The task is to find which of 11 crystals that contain yttrium has a maximum zone-centre phonon frequency without LO shift of 146.9 cm⁻¹, within 30.0 cm⁻¹. The maximum zone-centre phonon frequency without LO shift is calculated for one candidate at a time with MACE-MPA-0 in MACE 0.3.16. The mean atomic mass of each candidate is already known and is listed below.

| candidate | mean atomic mass (u) |
|---|---|
| YBiH2O4 (Pm) | 45 |
| Cs2YAuI6 (P4/mmm) | 131 |
| Y2ScAlO6 (P4/mmm) | 35 |
| YTiTa2O8 (C2) | 52 |
| YAlAsN (P3m1) | 51 |
| Y2TaNbO8 (Immm) | 48 |
| Y2SeC (R-3m) | 67 |
| NaYZr2O6 (Fm-3m) | 39 |
| Y3Sc2GaN6 (C2/m) | 43 |
| YAlGaN3 (Cm) | 38 |
| Y2Pt2SbAs (R3m) | 127 |

The selection relies on a trend seen in earlier results for crystals that contain yttrium: a higher mean atomic mass mostly accompanies a lower maximum zone-centre phonon frequency without LO shift.

The first calculation, for Y2Pt2SbAs, gives 177.6 cm⁻¹. As the result lies above the target, Cs2YAuI6 is chosen next for its higher mean atomic mass of 131 u. It yields 166.2 cm⁻¹. The value is within the tolerance of the target, so this is the crystal that was looked for, and two runs were needed.